### Tuning the density of CaHfTe3 (Pnma) by share of Hf replaced by Zr

Runs with PET-MAD-S 1.6 in UPET search for the share of Hf replaced by Zr that brings the density of CaHfTe3 (Pnma) to 6.345 g/cm³, within 0.050 g/cm³. At 0, 25, 50, 75 and 100 % a run is possible, and at no other setting.

The first run, at 100 %, gives 5.464 g/cm³. Run one took an extreme setting and fell short. Settings on one side are all that is left. Trying 50 % gives 5.948 g/cm³. A straight line through the last two runs reaches the target near 9 %. The nearest available setting is 0 %, which gives 6.440 g/cm³. With the target bracketed by 0 % and 50 %, 25 % is tried next. Result: 6.193 g/cm³. No setting hits the target. 0 % and 25 % are neighbours, and 6.345 g/cm³ lies between their results, but neither result is within the tolerance. Closest is 0 %, with 6.440 g/cm³. A straight line between the two reaches 6.345 g/cm³ at about 10 %.